### Films that contain lead: identification of a crystal with a specified electron affinity

The search covers 11 films that contain lead, with the aim of finding an electron affinity of 4.368 eV (tolerance 0.060 eV). Candidates were calculated one after another with LDA in SIESTA 5.4.2. The calculations used crystal structures that had been relaxed with PBE. The candidates and their band gaps, as obtained in earlier calculations, are as follows.

<table>
<tr><th>candidate</th><th>crystal structure</th><th>film</th><th>band gap (eV)</th></tr>
<tr><td>Sr3Ca2PbCl12(11-20)</td><td>–</td><td>8 Å, Ca at the surface</td><td>3.7</td></tr>
<tr><td>GePb3C2(11-20)</td><td>P3m1</td><td>4.0 Å</td><td>0.4</td></tr>
<tr><td>ZrTiPb2O6(010)</td><td>Amm2</td><td>8.0 Å</td><td>2.5</td></tr>
<tr><td>Pb2SeS(11-20)</td><td>R-3m</td><td>4.3 Å</td><td>1.6</td></tr>
<tr><td>Sr3Ge2PbCl12(11-20)</td><td>–</td><td>8 Å, Ge at the surface</td><td>3.0</td></tr>
<tr><td>SrPbCl4(11-20)</td><td>–</td><td>8 Å, Pb at the surface</td><td>3.2</td></tr>
<tr><td>SnPbTeSe(11-20)</td><td>R3m</td><td>4.5 Å</td><td>1.1</td></tr>
<tr><td>Sr3Hg2PbCl12(11-20)</td><td>–</td><td>8 Å, Hg at the surface</td><td>2.4</td></tr>
<tr><td>Pb6Te2SeS3(110)</td><td>P2/m</td><td>11.5 Å</td><td>0.4</td></tr>
<tr><td>HfAl2PbO6(11-20)</td><td>P-3m1</td><td>7.0 Å</td><td>1.8</td></tr>
<tr><td>SnPbSeS(11-20)</td><td>R3m</td><td>12.8 Å</td><td>0.9</td></tr>
</table>

Earlier results for films that contain lead show that those with a larger band gap mostly have a smaller electron affinity. This trend guided the choice of candidates.

The search starts with Sr3Ge2PbCl12(11-20), which gives 3.418 eV.

To raise the result, a candidate with a smaller band gap was selected: SnPbTeSe(11-20), with 1.1 eV. It gives 3.735 eV.

The value lies below the target. Pb6Te2SeS3(110), whose band gap is smaller at 0.4 eV, was calculated next and gives 4.327 eV.

This crystal meets the criterion, and the search stops here.